The aim is to find the pressure that brings the lattice parameter a of NbWSe2S2 (P-6m2) to 3.253 Å within 0.001 Å, using PBE+D3(BJ) calculations performed in VASP 6.6.1. The available runs are restricted to the settings 0, 0.5, 1, 1.5 and 2 GPa.

The first run, at 0 GPa, gives 3.274 Å.

The last value was too high. Because pressure usually shortens the lattice parameters, the search continued at 0.5 GPa, where the value is 3.269 Å.

A linear estimate from the last two runs places the target near 2.10 GPa. The closest setting available, 2 GPa, yields 3.253 Å.

The value is within the tolerance of the target, so the search stops here, after three runs in total.